**Finding a crystal with a chosen minimum direct gap among crystals that contain oxygen**

Among 15 crystals that contain oxygen, one is sought whose minimum direct gap is 5.528 eV within 0.100 eV. Calculations with HSE06@PBE in GPAW 26.7.0 are run on one candidate after another. The structures come from an earlier relaxation with PBE. The mean atomic mass of every candidate is already known and listed below.

```
candidate	structure	mean atomic mass (u)
ZrTa2HgO8	Cm	65.14
SrZr2SnO6	Pmm2	48.48
Rb2Sn2O3	R-3m	65.19
RbLiTa2O6	R3m	55.03
Sr2HfSnO6	Fm-3m	56.84
Mg6ZnCdO8	P4/mmm	28.23
Li2ZrWO6	R3	38.49
HfSnO4	P2_1/m	60.20
MgMoPb2O6	I4/m	63.06
TaAsO4	Pnna	53.31
NaAlO2	Pna2_1	20.49
NaLaHf2O6	Amm2	61.49
MgSiO3	Ibam	20.08
InAgW2O8	I-4	59.86
SiSn2CO8	C2	33.79
```

In earlier results for crystals that contain oxygen, the minimum direct gap was mostly smaller where the mean atomic mass was higher. This helps decide which candidate to try.

First up is MgMoPb2O6, with a minimum direct gap of 3.627 eV.

That is too low, so next is a crystal with a lower mean atomic mass. This is Li2ZrWO6, at 38.49 u, and it gives 5.016 eV.

Drawing a straight line through the last two results, the target should lie near a mean atomic mass of 29.43 u. The closest remaining candidate is Mg6ZnCdO8 (28.23 u), which gave 4.463 eV.

Against the rule of thumb, Mg6ZnCdO8 ends up further from the target. The mean atomic mass is not the only thing that matters here. Since the result is too low, we turn to MgSiO3, which has a lower mean atomic mass (20.08 u). It gives 6.454 eV.

The linear estimate is a mean atomic mass of about 23.87 u. NaAlO2, whose mean atomic mass is 20.49 u, comes nearest and gives 5.474 eV.

Found it after five runs. The search ends.